Among 11 crystals that contain tantalum, we look for a mean nearest-neighbour distance of 2.212 Å, allowing a tolerance of 0.040 Å. The mean nearest-neighbour distance is computed with PET-MAD-S 1.6 in UPET, one candidate at a time. For all candidates, the mean atomic mass is known in advance, as given in the following table.

| candidate | mean atomic mass (u) |
|---|---|
| Ta3VS10 (Cm) | 65.31 |
| Ta2VN3 (R32) | 75.81 |
| TaAl3 (P4/mmm) | 65.47 |
| TaVO5 (P4/nmm) | 44.56 |
| Ta3Au (Pm-3n) | 184.95 |
| Ta3NbNi8 (P3m1) | 92.11 |
| Ta2MoO8 (Cmm2) | 53.26 |
| Sc2TaVAl2As2 (Pm) | 65.70 |
| TaSiC2 (P6_3mc) | 58.26 |
| TaSi7C8 (R3m) | 29.60 |
| TiTa (P3m1) | 114.41 |

For crystals that contain tantalum, earlier results indicate that the mean nearest-neighbour distance is mostly larger when the mean atomic mass is higher. The search makes use of this.

Starting with Ta3NbNi8, we obtain a mean nearest-neighbour distance of 2.484 Å. The result lies above the target. Moving to a lower mean atomic mass, we calculate Ta3VS10 (mean atomic mass 65.31 u) and find 2.275 Å. A straight line through the last two results puts the target at a mean atomic mass of about 57.23 u. Of the crystals left, TaSiC2 comes nearest, with 58.26 u, and gives 1.952 Å. The search ends here without a match for the target of 2.212 Å. The results obtained so far, read alongside the guiding rule, indicate that the wanted crystal should have a mean atomic mass between 58.26 u and 65.31 u. No candidate that remains untried has a mean atomic mass in this interval. Of the crystals computed, Ta3VS10 came closest, with a value of 2.275 Å.